Searching crystals of space group C2/m for a given band gap

Question: which of 12 crystals of space group C2/m has a band gap of 0.5 eV, within 0.1 eV? We calculate the band gap with LDA in GPAW, one candidate at a time. Before these calculations, the structures had been relaxed with HSE06+D3.

The table lists the known mean atomic mass of each candidate.

```
candidate	mean atomic mass (u)
Bi6Te3Se4S2	134.4
Ga2Te5	111.1
CuAgC4N6	25.3
SbSe2	93.2
RuC3Br2O3	38.3
ZrTiS4	44.6
Al2Te5	98.9
BiS2	91.0
SbS2	62.0
Bi2TeSeS	131.3
Al2Se5	64.1
AsCl5	42.0
```

Earlier results for crystals of space group C2/m show that those with a higher mean atomic mass mostly have a smaller band gap. That guides the choice here.

First candidate: Al2Se5. Its band gap comes out at 1.1 eV. Too high, so we go to a higher mean atomic mass: Al2Te5 (98.9 u), which gives 0.9 eV. Above target. Next is Ga2Te5, with a higher mean atomic mass of 111.1 u. Result: 0.5 eV. This is the crystal that was sought, with a value matching 0.5 eV.